Task: among 14 crystals of space group Cm, find one with a band gap of 1.783 eV (tolerance 0.100 eV). Method: PBE, in VASP 6.6.1, one candidate per run.

The table lists the formation energy of each candidate as obtained in earlier calculations.

| candidate | formation energy (eV/atom) |
|---|---|
| Al2GaSbAs2 | -0.32 |
| LuAl2GaO6 | -2.84 |
| ScAl4GaIn2N8 | -0.85 |
| Ge2BiSbTeSe4 | -0.21 |
| Cd3HgTe3Se | -0.40 |
| Sn3TeSeS | -0.34 |
| Ga2Ni3Sn2 | -0.24 |
| Al3In2As4N | -0.32 |
| Cd6HgTe6Se | -0.43 |
| Mg10Al3In | -0.01 |
| Y2SiGeO7 | -2.93 |
| Al2InBN4 | -0.64 |
| Ge2As2Te3S2 | -0.03 |
| MgSn4Te2Se3 | -0.48 |

Trend for crystals of space group Cm from earlier results: higher formation energy, mostly smaller band gap. The candidates are chosen accordingly. For MgSn4Te2Se3, the first candidate, the band gap is 0.215 eV. The result falls short of the target. Next: ScAl4GaIn2N8, whose formation energy is lower (-0.85 eV/atom). Result: 1.913 eV. Estimate (straight line, last two results): formation energy of -0.82 eV/atom. Remaining candidate closest to it: Al2InBN4, -0.64 eV/atom. Result: 1.715 eV. 1.715 eV for Al2InBN4 is within the tolerance. Search finished after three runs.